Among 12 crystals that contain tellurium, one is sought whose effective hole mass equals 0.287 mₑ within 0.010 mₑ. The candidates are calculated one after the other with LDA in VASP 6.6.1. The table below lists the band gap of each candidate, as obtained in earlier calculations.

| candidate | band gap (eV) |
|---|---|
| Bi2Sb2Te2Se3S (R3m) | 0.34 |
| Mg5Te4S (R3m) | 1.78 |
| Zn6Te3SeS2 (Cm) | 0.95 |
| Mg2Hg2Te2SeS (Pmm2) | 0.41 |
| YBiTeO2 (I4mm) | 0.92 |
| ZnCd3Te3Se (R3m) | 0.57 |
| Mg5Te3Se2 (R-3m) | 0.38 |
| Mg2GaAgTe4 (I-42m) | 1.20 |
| MgZnHg2Te4 (I-4) | 0.47 |
| Be6TeSe5 (Cm) | 2.12 |
| Al2CdTe4 (I-4) | 1.60 |
| MgZn2Te3 (Imm2) | 1.55 |

Earlier results for crystals that contain tellurium show that those with a larger band gap mostly have a larger effective hole mass. This guides the choice of candidates.

Starting with Zn6Te3SeS2, the calculated effective hole mass is 0.264 mₑ. To raise the result, the search moves to a larger band gap: Mg2GaAgTe4, with 1.20 eV, gives 0.285 mₑ. As this agrees with the target value of 0.287 mₑ within the tolerance, this crystal is the one sought.